Adjusting biaxial strain in the plane normal to [111] to obtain a given band gap for BP (zinc blende)

Using the unnamed code with r2SCAN, I determine at which biaxial strain in the plane normal to [111] the band gap of BP (zinc blende) is 1.24 eV, to within 0.01 eV. The protocol allows runs at -2.5, -2.08, -1.67, -1.25, -0.83, -0.42 and 0 % and at no other settings.

The first run, at −0.83 %, gives 1.35 eV. The value is too high, but I do not yet know the direction. At −0.42 %, I obtain 1.38 eV. I estimate the target at about −2.33 % with a straight line through the previous two runs. Running at −2.5 %, the nearest setting, I obtain 1.19 eV. From a straight line through the last two results, I expect the target near −1.95 %. At −2.08 %, the nearest setting I can use, the result is 1.24 eV. This is close enough to 1.24 eV, so no further run is needed.

All runs described so far are summarized below in the order in which I carried them out.

```
strain (%)  band gap (eV)
−0.83                1.35
−0.42                1.38
−2.5                 1.19
−2.08                1.24
```